### PbTe (rock salt): adjusting share of Pb replaced by Sn to obtain a required lattice parameter a

The lattice parameter a of PbTe (rock salt) is to be brought to 6.40 Å, within 0.01 Å, by adjusting the share of Pb replaced by Sn. All runs use PBEsol in VASP 6.6.1. Calculations are available only at the following settings: 0, 25, 50, 75 and 100 %.

A first calculation is made at 100 %, with the result 6.28 Å. An extreme setting was used for the first run, and the resulting value fell short of the target. The remaining settings all lie on one side of it. Of these, 50 % came next and gave 6.36 Å. On a linear estimate from the last two runs, about 25 % is required. The run at 25 %, closest to this, gives 6.40 Å. This lies within the tolerance, and the search ends here.